## Band gap of B2O3 (R-3c) versus biaxial strain in the (0001) plane: search for a target value

For B2O3 (R-3c), the biaxial strain in the (0001) plane giving a band gap of 4.14 eV (within 0.02 eV) is determined by LDA calculations in GPAW. Before the calculations, each structure was relaxed with r2SCAN+rVV10. Results can be obtained for 0, +1, +2 and +3 %, but not for intermediate or other settings.

A first run at 0 % gives 4.25 eV. With the value of the first run too high at the extreme setting, the search can proceed in one direction only. It continues with +2 %, giving 4.03 eV. Fitting a straight line to the last two runs puts the target near +1.0 %. At +1 %, the nearest available setting, the result is 4.14 eV. The result is within tolerance, which ends the search after three runs.